Candidates are drawn from 9 crystals of space group P-6m2, and for each in turn the mean nearest-neighbour distance is calculated with PBE+D3(BJ) in GPAW. The aim is a value of 2.4199 Å, within 0.0300 Å. The known mean atomic masses of the candidates are as follows.

```json
[
  {"candidate": "InB2Sb3", "mean atomic mass (u)": 84},
  {"candidate": "VSeS", "mean atomic mass (u)": 54},
  {"candidate": "AlB5P6", "mean atomic mass (u)": 22},
  {"candidate": "CdPbSeS", "mean atomic mass (u)": 108},
  {"candidate": "HfTeS", "mean atomic mass (u)": 113},
  {"candidate": "VBiP2Br2", "mean atomic mass (u)": 80},
  {"candidate": "TaW3S8", "mean atomic mass (u)": 82},
  {"candidate": "NbSe2", "mean atomic mass (u)": 84},
  {"candidate": "SnC3", "mean atomic mass (u)": 39}
]
```

Earlier results for crystals of space group P-6m2 show that those with a higher mean atomic mass mostly have a larger mean nearest-neighbour distance. This guides the choice of candidate. The first candidate is AlB5P6, with a mean nearest-neighbour distance of 1.9403 Å. The value lies below the target, so TaW3S8, whose mean atomic mass of 82 u is higher, is calculated next, giving 2.4219 Å. The result falls within the tolerance of the target, so this is the crystal being sought.